Here the question was which of 11 crystals of space group Cm reaches a formation energy of -0.80 eV/atom, to within 0.02 eV/atom. The candidates were done one after another with r2SCAN+D3(BJ) in VASP 6.6.1.

Previous calculations provide the volume per atom of all candidates, as follows:

| candidate | volume per atom (Å³) |
|---|---|
| Mo4Se5S3 | 19.6 |
| HfWSe4 | 22.4 |
| W2TeSe2S | 21.2 |
| Ga6Te4SeS | 28.5 |
| WMo3SeS7 | 18.2 |
| WMo3Se6S2 | 19.9 |
| TaW3Se3S5 | 19.3 |
| GaSb3Te2S4 | 26.1 |
| BiSbSe3 | 28.1 |
| Sb4Te4SeS | 30.1 |
| Bi4Te3SeS2 | 30.9 |

Among crystals of space group Cm, a larger volume per atom has mostly gone with a higher formation energy in earlier results. I used that to guide the choice. Starting with BiSbSe3, the calculated formation energy is -0.36 eV/atom. The value is too high. Going to a smaller volume per atom leads to W2TeSe2S at 21.2 Å³, which gives -0.55 eV/atom. This is more than the target, which points toward a smaller volume per atom. WMo3SeS7, with 18.2 Å³, gives -1.00 eV/atom. A linear estimate from the last two runs gives a volume per atom of roughly 19.5 Å³. The nearest crystal still available is Mo4Se5S3 (19.6 Å³), with a result of -0.86 eV/atom. Drawing a straight line through the last two points, the target should lie near a volume per atom of 20.2 Å³. The closest remaining candidate is WMo3Se6S2 at 19.9 Å³, which gives -0.80 eV/atom. That is close enough to -0.80 eV/atom, so the search stops with this crystal.